Our task is to find the biaxial strain in the (001) plane at which HfWO4 (Pmn2_1) has a density of states near the Fermi level of 0.417 states/eV per atom, within 0.004 states/eV per atom. Calculations with PBE, run in the unnamed code, will answer it. The choice is restricted to -1.2, 0, +1.2 and +2.4 %, since these are the only settings at which a run can be made.

The search opens with a run at 0 %, which gives 0.355 states/eV per atom. This is too low, and a single run does not tell us which way to go. A second run at +1.2 % gives 0.385 states/eV per atom. By a straight-line estimate from the two latest runs, we need about +2.5 %. The closest setting is +2.4 %, which gives 0.417 states/eV per atom. This meets the tolerance, and no further runs are needed.